At which share of Zn replaced by Cd would the volume per atom of ZnO (wurtzite) come to 13.00 Å³, within 0.20 Å³? This was determined by PBEsol calculations in the unnamed code. Runs were possible only at the following settings: 0, 33.3, 66.7, 83.3 and 100 %.

Starting at 83.3 %, the calculated value was 15.27 Å³.

The result was too high. With only one point, the direction was unknown, so 33.3 % was tried next, and it gave 13.03 Å³. This value was accepted as within the tolerance, which ended the search.